For W3MoTeS7 (single layer), we search for the biaxial strain in its plane that brings the minimum direct gap to 1.503 eV within 0.020 eV. Each run is a PBE calculation in GPAW. Structural relaxation was done beforehand with r2SCAN. The choice is limited to -2.4, -1.2, 0, +1.2 and +2.4 %. Runs at other settings are not possible.

Our starting point is 0 %, which gives 1.635 eV. Too high so far. We need a second point to see the trend, and a run at +2.4 % gives 1.387 eV. A straight line through the last two runs reaches the target at about +1.3 %. The nearest available setting is +1.2 %, which gives 1.509 eV. That is close enough to the target of 1.503 eV, and the search stops after three runs.